The question is at what share of Pb replaced by Sn the volume per atom of CsPbBr3 (cubic perovskite) reaches 38.46 Å³, to within 0.10 Å³. It is answered by calculations with PBEsol in GPAW 26.7.0. The set-up allows 0, 33.3, 66.7 and 100 % only, so any answer has to come from one of these.

At 100 % the calculation returns 38.17 Å³.

Value too low on the first run, at the limit of the range. With only one side left to try, 66.7 % is the obvious next step. It returns 38.91 Å³. Neither 66.7 % nor 100 % is close enough, although 38.46 Å³ lies between their results and no setting exists in between. The nearer of the two is 100 %, at 38.17 Å³. A linear estimate gives roughly 87 % for the target.